### Screening crystals of space group Cmm2 by minimum direct gap

I searched 8 crystals of space group Cmm2 for a minimum direct gap of 2.607 eV, allowing 0.040 eV. The calculations were made with PBEsol in GPAW, one candidate after another. As a starting point, here are the formation energies of the candidates from earlier calculations.

```
candidate    formation energy (eV/atom)
Si2GeSnO8                         -2.17
HfTi2Pb3O9                        -2.43
Mg5Cd3S8                          -1.13
Al3GaSb2As2                       -0.23
Hf2TiSiO8                         -3.12
TaCu3Te2Se2                       -0.35
Zn3PbSe2S2                        -0.55
ZrHf2SiO8                         -3.20
```

For crystals of space group Cmm2, earlier results indicate that the minimum direct gap is mostly smaller where the formation energy is higher. The choice of candidates followed this.

I began with Si2GeSnO8, whose minimum direct gap came out as 2.376 eV.

That is too low, so I took a crystal with a lower formation energy next: HfTi2Pb3O9, with a formation energy of -2.43 eV/atom. It gave 2.499 eV.

The result being too low, the next candidate was Hf2TiSiO8, which has a lower formation energy (-3.12 eV/atom). It gave 2.141 eV.

This went against the rule of thumb: with Hf2TiSiO8, the value moved further from the target. Evidently the formation energy is not the only factor, and I continued. To bring the value up, the next crystal needed a lower formation energy. I took ZrHf2SiO8, with -3.20 eV/atom, and the result was 2.602 eV.

The search can stop here, as this crystal matches the target value, 2.607 eV.